# Share of Cl replaced by Br and the formation energy of CsPbCl3 (cubic perovskite)

The goal is the share of Cl replaced by Br at which CsPbCl3 (cubic perovskite) has a formation energy of -1.69 eV/atom, to within 0.01 eV/atom. Runs use r2SCAN+D3(BJ) in VASP. Runs are only possible at the settings 0, 33.3, 66.7 and 100 %.

The first run, at 0 %, gives -1.79 eV/atom.
66.7 % is tried next and gives -1.69 eV/atom. It was the only direction left, because the first run used an extreme setting and its value was too low.
This meets the target of -1.69 eV/atom within tolerance, and the search ends after two runs in total.